Which of 10 crystals that contain germanium has a band gap of 5.4 eV, within 0.2 eV? To find out, we calculate the band gap with PBE0 in VASP 6.6.1 for one candidate after another. The structures used here are not relaxed with the same method. They were relaxed earlier with PBE. Before the search, we already know the mean atomic mass of each candidate, as listed below.

| candidate | structure | mean atomic mass (u) |
|---|---|---|
| Si3GeO8 | P2/m | 23.74 |
| Cs2GePbI6 | P4/m | 130.71 |
| Hf2SiGeO8 | P-1 | 48.81 |
| SiGe | zinc blende | 50.36 |
| HfSi2GeO8 | P-1 | 36.27 |
| HfGeO4 | P-42_1m | 52.52 |
| SiGeN2O | Cc | 28.95 |
| Si2Ge3Sn | I-4m2 | 65.46 |
| Si2GeSnO8 | C2 | 31.29 |
| Hf2TiGeO8 | P2 | 50.46 |

Earlier results for crystals that contain germanium show that those with a higher mean atomic mass mostly have a smaller band gap. This guides the choice of the next candidate. Starting with HfGeO4, we obtain 4.8 eV. The value lies below the target. The next candidate, HfSi2GeO8, has a lower mean atomic mass of 36.27 u and yields 5.1 eV. Since the value falls short of the target, SiGeN2O was taken next because of its lower mean atomic mass of 28.95 u. The result is 5.9 eV. Drawing a straight line through the last two results, we expect the target near a mean atomic mass of 33.52 u. Si2GeSnO8, with 31.29 u, is the nearest remaining candidate and gives 5.5 eV. This crystal is the one the search was for. It took four runs to find it.